The question here is at which share of Zn replaced by Cd the band gap of ZnO (wurtzite) reaches 1.24 eV, within 0.05 eV. We answer it with r2SCAN calculations in the unnamed code. Runs can only be done at the following settings: 0, 33.3, 50, 83.3 and 100 %.

The first result, at 33.3 %, is 0.68 eV. That falls short of the target. To see which way to go we need a second run, at 0 %, and it gives 1.24 eV. The target of 1.24 eV is met within the tolerance, and the search ends here.